Choosing the share of P replaced by N that gives AlGa4P5 (Imm2) a wanted mean nearest-neighbour distance

Here the task is to find which share of P replaced by N gives AlGa4P5 (Imm2) a mean nearest-neighbour distance of 1.96 Å, within 0.02 Å, and PBEsol calculations in VASP 6.6.1 do the work. Keep in mind, though, that runs are possible at 0, 20, 60, 80 and 100 % and nowhere in between.

Beginning at 60 %, the result is 2.02 Å.
That's above the target. Since one run can't tell us the direction, we add a run at 100 %, which gives 1.92 Å.
The linear estimate from the last two runs is about 84 %. We take 80 %, as close as we can get, which gives 1.97 Å.
That is close enough, and with three runs made the search is finished.

To keep track of everything, the table below collects every run described above, in the order it was made.

```
share replaced (%)  mean nearest-neighbour distance (Å)
60                                                 2.02
100                                                1.92
80                                                 1.97
```